# Strain along [001] under uniaxial stress as a control parameter for the volume per atom of TiCrN2 (P4/mmm)

The volume per atom of TiCrN2 (P4/mmm) was calculated with UPET 0.3.1 at the PET-OMat-S level for several values of the strain along [001] under uniaxial stress, until a value of 9.12 Å³ was reached within 0.01 Å³. Runs can be performed only at the settings -3, -2, -1 and 0 %, and no intermediate values are accessible.

The search was started at 0 %, where 9.24 Å³ was found. The value obtained so far was too high. Since stretching a crystal usually gives it more volume, the search moved to -2 %, which gave 9.12 Å³. The target of 9.12 Å³ is thus met within the tolerance, and the search was concluded after two runs.